Search over pressure for a target band gap of GeCl3 (R-3)

Wanted is the pressure at which the band gap of GeCl3 (R-3) comes to 5.608 eV, give or take 0.005 eV. The answer comes from calculations with PBEsol0 in VASP. Before these calculations, all crystal structures had been relaxed with HSE06+D3. Runs are possible only at 0, 1, 2, 3 and 4 GPa.

The search begins at 4 GPa, which gives 5.628 eV. The first run used an end setting. Its result is too high. So the remaining candidates all lie on one side. The run at 2 GPa comes next. It yields 5.598 eV.

Joined by a straight line, the last two runs reach the target at about 2.7 GPa. So the next run is at 3 GPa, the nearest setting available. It gives 5.623 eV. The settings 2 GPa and 3 GPa are neighbours. The target 5.608 eV lies between their results. Neither result is within the tolerance. The closest is 2 GPa, with 5.598 eV. A straight line between the two results reaches 5.608 eV at about 2.4 GPa.